The task for CsSnI3 (cubic perovskite) is to find the pressure that brings its shortest interatomic distance to 2.882 Å, within 0.020 Å, using PBE calculations in the unnamed code. Available settings for the runs: -2, -1, 0, 0.3, 0.7, 1.5, 3, 5, 7.5 and 10 GPa, and no others.

Starting point 0 GPa yields 3.136 Å. Because pressure usually brings the atoms closer together, a value that is too high means stepping toward 0.3 GPa. Result: 3.123 Å. Fitting a straight line to the last pair of runs points to about 5.86 GPa. At 5 GPa, the nearest setting on offer, the result is 2.937 Å. A straight line through the last two runs reaches the target near 6.39 GPa. The nearest available setting is 7.5 GPa, which gives 2.877 Å. That is within tolerance, so the search stops here.

For reference, here are the runs above in the sequence they were carried out.

```
pressure (GPa)  shortest distance (Å)
0                               3.136
0.3                             3.123
5                               2.937
7.5                             2.877
```